## Finding the strain along [001] under uniaxial stress that gives LuGa5Co (P4/mmm) the wanted mean nearest-neighbour distance

Here we search for the strain along [001] under uniaxial stress that gives LuGa5Co (P4/mmm) a mean nearest-neighbour distance of 2.606 Å, within 0.001 Å. Each run is a calculation with PBE in VASP 6.6.1. Only the settings -3, -2, -1 and 0 % can be used for the runs, so we have to pick from this list.

For a start, we try -1 %, which gives 2.602 Å. The current result is too low. We can use what we know, namely that stretching a crystal usually moves its atoms apart, to pick 0 % as the next setting. It gives 2.606 Å. With 2.606 Å at 0 %, we have reached the target of 2.606 Å, after two runs.